# Tuning the ionisation energy of SiGe (P-3m1) through the thickness of a hydrogen-capped film with (11-20) faces

We ask at which thickness of a hydrogen-capped film with (11-20) faces the ionisation energy of SiGe (P-3m1) reaches 5.01 eV within 0.03 eV, and answer this with HSEsol calculations in VASP. The calculations start from structures relaxed with PBE. We compute this quantity only at 5.9, 7.9, 9.9 and 11.9 Å.

Starting at 5.9 Å, we obtain a value of 5.54 eV. The search starts at one end of the range, where the value turns out too high. The remaining settings all lie on one side, and the run with 7.9 Å returns 5.19 eV. We continue in the same direction to 9.9 Å, because the last step did not go far enough, and obtain 5.00 eV. This result lies within the tolerance, and the search ends.